Finding the biaxial strain in the (001) plane at which Se (Pmma) has the density we want

Take Se (Pmma). We change its biaxial strain in the (001) plane until the density is 5.46 g/cm³, within 0.01 g/cm³. The calculations are r2SCAN+D3(BJ), done in VASP. Nothing between the listed points is computed. The available settings are -3, -1.5, 0, +1.5 and +3 %.

The search begins at 0 %, which gives 5.54 g/cm³. The value came out too high. What we know is that stretching a crystal usually lowers its density. So +3 % is the sensible next step. It gives 5.43 g/cm³. The last two runs define a straight line. That line reaches the target around +2.2 %. So we go to +1.5 %, which gives 5.46 g/cm³. That is close enough to the target. The search took three runs.